Which of 12 films that contain sulfur has an ionisation energy of 5.153 eV, to within 0.060 eV? I answer it with PBEsol in VASP, one candidate after another. We already have the mean nearest-neighbour distance for every candidate from earlier calculations. They are:

```
candidate          crystal structure                    film  mean nearest-neighbour distance (Å)
Hf3S2O4(100)                       –   8 Å, S at the surface                               2.1073
Li2Ga2SeS3(11-20)                  –  8 Å, Se at the surface                               2.2619
CdPbSeS(11-20)                   R3m                   4.0 Å                               2.5770
Hf2SN2(11-20)               P6_3/mmc                   3.6 Å                               2.1139
InAgS2(11-20)                   P3m1                   4.1 Å                               2.3966
Mg3TeSeS(100)                   Imm2                   8.5 Å                               2.5064
Si2SO3(0001)                       –   7 Å, S at the surface                               1.6725
Mg3ZnS4(11-20)                  R-3m                   3.6 Å                               2.3914
MgZnSeS(11-20)                  P3m1                  10.0 Å                               2.3745
Sn2SeS(100)                   Pmn2_1                   8.2 Å                               2.6236
Mg3Te2S(11-20)                  P3m1                   8.7 Å                               2.5697
MgZnHgS3(11-20)                 P3m1                   7.9 Å                               2.3560
```

Earlier results for films that contain sulfur show that those with a larger mean nearest-neighbour distance mostly have a lower ionisation energy, and I use that to guide the choice.

My first calculation is for Hf2SN2(11-20) and gives 5.499 eV. Since the result lies above the target, I pick Li2Ga2SeS3(11-20), whose mean nearest-neighbour distance is larger at 2.2619 Å. It gives 5.996 eV. Against the rule of thumb, Li2Ga2SeS3(11-20) takes me further from the target. Clearly more than the mean nearest-neighbour distance matters. Since the result lies above the target, I pick Sn2SeS(100), whose mean nearest-neighbour distance is larger at 2.6236 Å. It gives 5.118 eV. It falls within the tolerance, so this crystal is the one, found after three runs.